**Matching a wanted degree of spin polarisation near the Fermi level within a set of crystals that contain bromine**

The search covered 10 crystals that contain bromine, and the aim was a degree of spin polarisation near the Fermi level of 73.1 %, within 3.0 %. The degree of spin polarisation near the Fermi level was obtained for each candidate in turn with PBEsol in the unnamed code. Before the search, the mean atomic mass of every candidate was available. These values are listed in the table that follows.

```
candidate  structure  mean atomic mass (u)
CaVAsBr         Pmm2                  61.5
CaMnPBr       P4/mmm                  51.5
Na2OsBr6       Fm-3m                  79.5
Tl2OsBr6       Fm-3m                 119.8
CsCuBrCl2       Cmcm                  69.5
K2OsBr6        Fm-3m                  83.1
Rb2OsBr6       Fm-3m                  93.4
CaMnAsBr        Pmm2                  62.5
PrBi2BrO4     P4/mmm                  87.8
CaTiAsBr        Pmm2                  60.7
```

The selection was guided by earlier results for crystals that contain bromine, in which the degree of spin polarisation near the Fermi level was mostly higher where the mean atomic mass was higher. The first candidate was K2OsBr6, whose degree of spin polarisation near the Fermi level came out at 95.8 %. Too high a value led to CsCuBrCl2, whose mean atomic mass of 69.5 u was lower. The calculation gave 81.5 %. By a linear estimate through the last two results, the target lay at a mean atomic mass of about 61.5 u. Of those not yet calculated, CaVAsBr, at 61.5 u, came closest. It gave 99.7 %. Contrary to the rule of thumb, CaVAsBr gave a value further from the target. The mean atomic mass was thus not the only factor, and the search continued. As the value was above the target, CaMnPBr was calculated next, having a lower mean atomic mass, 51.5 u. It gave 18.5 %. A straight line through the two most recent results met the target at a mean atomic mass of about 58.2 u. Since CaTiAsBr came nearest with 60.7 u, it was taken next and gave 71.2 %. With this, the crystal in question had been found, and the search concluded.